**The shear modulus of crystals of space group I-4: a search for a given value**

Which of 10 crystals of space group I-4 has a shear modulus of 44.90 GPa, within 1.00 GPa, is examined here with PET-OMat-S in UPET 0.3.1, the shear modulus being calculated for one candidate at a time. For each candidate, the volume per atom obtained in earlier calculations is given in the table below.

```
candidate    volume per atom (Å³)
CdCuAgSiSe4                 24.66
CdCuAgSnSe4                 27.04
LiAlSn2P4                   23.39
AlGaCu2Te4                  28.10
HfSi5N8                     10.68
BeCu2GeTe4                  26.16
ZnAu2GeTe4                  30.97
Al5BiP4                     22.77
GeSn5N8                     14.70
ZnCuAgSiTe4                 29.00
```

In earlier results for crystals of space group I-4, crystals with a larger volume per atom were mostly found to have a lower shear modulus, and this was taken into account in choosing the next candidate.

Calculation of CdCuAgSiSe4 as the first candidate yields 19.81 GPa. To raise the result, a crystal with a smaller volume per atom is selected: GeSn5N8 (14.70 Å³). Its calculation yields 45.00 GPa. The target of 44.90 GPa is reached within the tolerance, and the search was completed after two runs with this crystal.